The question is which biaxial strain in the (10-10) plane gives CuAuSn2 (P-3m1) a mean nearest-neighbour distance of 2.70 Å, with a tolerance of 0.01 Å. Runs with PET-MAD-S 1.6 in UPET settle it. Our calculations admit no settings other than -1.5, 0, +1.5 and +3 %.

The search opens with a run at +3 %. It yields 2.72 Å.

So far the value is too high. Given that stretching a crystal usually moves its atoms apart, the search turns to +1.5 %, where the calculation yields 2.70 Å.

Here the result reaches the target of 2.70 Å within the tolerance, and the search ends.